This search looked for a surface energy of 1.029 J/m², within 0.030 J/m², among 10 films that contain thorium. The surface energy was computed candidate by candidate with r2SCAN in the unnamed plane-wave code.

Earlier calculations had already given the mean nearest-neighbour distance for every candidate. These values are shown in the table.

\begin{tabular}{lrrr}
\hline
candidate & crystal structure & film & mean nearest-neighbour distance (Å) \\
\hline
ThRu2B2(001) & Fddd & 7.5 Å & 2.19 \\
ThInNi(10-10) & P-62m & 6.3 Å & 2.75 \\
Th2Ag(101) & I4/mcm & 9.1 Å & 3.08 \\
Th3Ge2(101) & P4/mbm & 7.3 Å & 2.90 \\
ThGe2(001) & Cmcm & 9.9 Å & 2.74 \\
Th2CeO6(001) & Immm & 11.7 Å & 2.31 \\
ThSi2(110) & I4\_1/amd & 4.3 Å & 2.62 \\
Th2Al(101) & I4/mcm & 13.5 Å & 3.07 \\
ThCd3(0001) & P6\_3/mmc & 7.3 Å & 3.13 \\
ThRh2Si2(100) & I4/mmm & 8.1 Å & 2.49 \\
\hline
\end{tabular}

Earlier data on films that contain thorium linked a larger mean nearest-neighbour distance with a lower surface energy in most cases. This relation, limited to films that contain thorium, directed the search.

The search began with Th2Al(101), which gave 1.299 J/m². The result lay above the target. The next candidate, ThCd3(0001), had a larger mean nearest-neighbour distance (3.13 Å) and gave 1.031 J/m². With this result inside the tolerance, the crystal was identified and no further candidates were examined. The search used two runs.